This search looks among 10 crystals of space group P4/nmm for one whose shear modulus equals 71 GPa, within 2 GPa. Candidates are calculated one after the other with SevenNet-l3i5 in SevenNet.

Before the search begins, the volume per atom of each candidate is taken from earlier calculations and listed in the table that follows.

```
candidate,volume per atom (Å³)
LiAlSi,17.97
MgAlSi,18.16
MgZnCd4N4,15.48
CdPtPb,24.77
ZrNbC2,12.33
MgGaN,13.24
SrAlP,26.64
ReMoO6,14.18
LiZrSiAs,17.08
ThBiSe,28.67
```

For crystals of space group P4/nmm, earlier results indicate that the shear modulus is mostly lower where the volume per atom is larger. The search uses this to decide which candidate to try.

The search begins with CdPtPb, which gives 16 GPa.

Since the value is too low, a candidate with a smaller volume per atom is chosen next. This is LiAlSi, whose volume per atom is 17.97 Å³, and its result is 16 GPa.

The result is below the target. The search therefore moves to a crystal with a smaller volume per atom, ZrNbC2 (12.33 Å³), which gives 156 GPa.

The last two results, joined by a straight line, meet the target at a volume per atom of about 15.75 Å³. Of the remaining crystals, MgZnCd4N4 (15.48 Å³) is closest. It gives 25 GPa.

From the last two points, a straight line predicts a volume per atom of roughly 14.37 Å³. The nearest remaining crystal is ReMoO6, with 14.18 Å³. It yields 72 GPa.

With this result inside the tolerance, the crystal is identified, and the workflow stops after five runs.